The aim is to find the biaxial strain in the (001) plane at which AlInAs2 (P-4m2) has a minimum direct gap of 0.381 eV, within 0.005 eV. The minimum direct gap is calculated with WC in Elk 10.4.9. The structures used here had been relaxed with PBE in a previous step. The available settings are limited to 0, +1, +2 and +3 %.

A first calculation at +1 % gives 0.350 eV. Being below the target, this result alone does not show which way to move. A run at +2 % gives 0.318 eV. A straight line through the two latest runs meets the target at roughly 0.0 %. The next run is therefore at 0 %, the nearest available setting, giving 0.379 eV. The result lies within the tolerance, so the search stops here.